The transverse strain of Sc2Al3GaN6 (Cm) was to be brought to −0.13 %, within 0.03 %, by choice of the strain along [100] under uniaxial stress. The runs used PBEsol in VASP 6.6.1. No runs were possible between or beyond the listed settings, which were -1, -0.5, +0.5 and +1 %.

The search began at +1 %, which gave −0.25 %. So far the value had been too low. It is known that a crystal that is stretched in one direction usually shrinks across it. On that basis +0.5 % was chosen next, and it gave −0.13 %. This was close enough to −0.13 %, and the search was closed after two runs.